Using PBEsol in Quantum ESPRESSO, we determined the pressure required for the Debye temperature of Al (fcc) to equal 501 K within 5 K. Runs are available at 0, 2.5, 5 and 10 GPa and at no other settings.

The search started at 0 GPa, where the value obtained was 468 K.
The result at the limiting setting was too low, which left a single direction open for the search. The value obtained with 2.5 GPa was 498 K.
With this value inside the tolerance, the search was concluded.